## BaAl4 (I4/mmm): lattice parameter a against pressure

At which pressure does the lattice parameter a of BaAl4 (I4/mmm) come to 4.41 Å? The answer is found by calculations with PBEsol in GPAW 26.7.0. A deviation of up to 0.01 Å is accepted. The available settings are limited to 0, 1, 2 and 4 GPa.

The first run is at 0 GPa. It gives 4.52 Å. The current value is too high. It is known that pressure usually shortens the lattice parameters. The search therefore moves to 2 GPa, which gives 4.46 Å. The linear estimate through the two latest points is 3.7 GPa. Rounded to an available setting, this is 4 GPa. The calculation there gives 4.41 Å. The target of 4.41 Å is reached within the tolerance. The search stops after three runs.